Determination of the thickness of a film with (010) faces at which InCdAgSe3 (Cm) reaches a specified minimum direct gap

This entry records the search for the thickness of a film with (010) faces at which the minimum direct gap of InCdAgSe3 (Cm) reaches 1.35 eV, within 0.03 eV. Each run is a vdW-DF3-opt2 calculation performed in Quantum ESPRESSO 7.5. The structural parameters on which these values rest were obtained in an earlier relaxation with HSE06. Calculations are available only at the following settings: 4.3, 6.4, 8.5 and 10.7 Å.

The first run, at 6.4 Å, gives 1.00 eV.

Being too low, this value calls for a second run, since the direction cannot be inferred from one point. At 4.3 Å the result is 1.34 eV. This value meets the target of 1.35 eV within the tolerance, which concludes the search.